### Finding the thickness of a film with (11-20) faces that gives CoPdO2 (R-3m) the wanted density of states near the Fermi level

I looked for the thickness of a film with (11-20) faces at which CoPdO2 (R-3m) has a density of states near the Fermi level of 0.788 states/eV per atom, within 0.020 states/eV per atom. The runs used PBEsol in SIESTA. Before these runs, the structures were relaxed with a different method, PBE. Keep in mind that the settings are limited to 4.3, 5.7, 7.2 and 8.6 Å.

The first run, at 8.6 Å, gave 0.620 states/eV per atom. The first run used a setting at one end of the range, and its value was too low. So only settings on one side are left. Next I tried 7.2 Å. It gives 0.676 states/eV per atom.

Right direction, not far enough. I moved on to 5.7 Å, and got 0.774 states/eV per atom. This lies within the tolerance of the target. The search took three runs.